# Finding the pressure at which TiSi2 (Fddd) reaches a given lattice parameter b

I looked for the pressure at which the lattice parameter b of TiSi2 (Fddd) comes to 8.06 Å, within 0.01 Å, using LDA in CP2K 2026.2. Settings other than 0, 4, 8 and 12 GPa cannot be run.

Starting at 0 GPa gives 8.14 Å.

The value so far is too high. Since pressure usually shortens the lattice parameters, the next run was 4 GPa, which gave 8.06 Å. The target is met at 4 GPa, with 8.06 Å, after two runs in total.